My question here is simple: what biaxial strain in the (001) plane brings the band gap of AgHgAsS3 (Cc) to 2.116 eV, give or take 0.005 eV? To find out, I ran HSE06@PBE calculations in GPAW 26.7.0. The geometries were relaxed beforehand, using r2SCAN. I could only run the calculations at -4.5, -3, -1.5 and 0 %, so the answer has to come from those settings.

I started at 0 % and got 2.061 eV.

Because I had started at an extreme setting and fallen short, there was only one direction left to go. I moved to -3 % and obtained 2.118 eV. That result lies within the tolerance, so two runs were all it took.